**Search over the thickness of a film with (010) faces for a desired surface energy of TaVO5 (P2_1/m)**

For TaVO5 (P2_1/m), the aim is a surface energy of 0.54 J/m² within 0.01 J/m². The thickness of a film with (010) faces is varied, and each setting is calculated with SevenNet-l3i5 in SevenNet 0.13.0. The calculations are restricted to the following settings: 3.7, 5.6, 7.5 and 9.3 Å.

The first run, at 9.3 Å, gives 0.64 J/m². The starting setting was at one end of the range, and the value it produced is too high. This leaves only settings on one side to try. We therefore continue with 5.6 Å, which yields 0.51 J/m². The values at 5.6 Å and 9.3 Å lie on opposite sides of the target, so 7.5 Å is chosen next. The result is 0.54 J/m². The search is therefore complete after three runs.